This search aims to find the share of Ti replaced by Hf at which TiC (rock salt) attains a transverse speed of sound of 4.340 km/s, to within 0.070 km/s, using PET-OMAD-S calculations in UPET. Because the runs could be performed only at 0, 25, 50, 75 and 100 %, the search for the wanted value is restricted to these settings.

The first run, at 100 %, gives 3.520 km/s. With the first run at a limit of the range and its value too low, the search could move in one direction only. It turned next to 50 %, and the result was 4.144 km/s. A straight line through the last two runs reaches the target at about 34 %. The nearest available setting is 25 %, which gives 4.479 km/s. Neither 25 % nor 50 % meets the target within the tolerance, even though these neighbouring settings give results on either side of 4.340 km/s. The smaller deviation belongs to 25 %, which gives 4.479 km/s, while a straight line between the two results reaches the target near 35 %.